For GeSb2Te2Se2 (single layer), which biaxial strain in its plane gives a film height of 10.48 Å, within 0.01 Å? We answer this with calculations in VASP 6.6.1, using PBEsol. The choice of settings is limited to -1.5, -0.75, 0, +0.75 and +1.5 %, and no further values can be calculated.

The first run, at 0 %, gives 10.63 Å.

The value is too high. A single run cannot tell us in which direction to move, so we try -1.5 % next, which gives 10.77 Å.

A linear estimate from the last two runs puts the target at roughly +1.61 %. We therefore run at +1.5 %, the closest available setting, and obtain 10.48 Å.

The value lies inside the tolerance, so the search finishes with three runs.

All of the runs set out above are collected in the following table, in the order in which they were made.

```
strain (%)  height (Å)
0                10.63
-1.5             10.77
1.5              10.48
```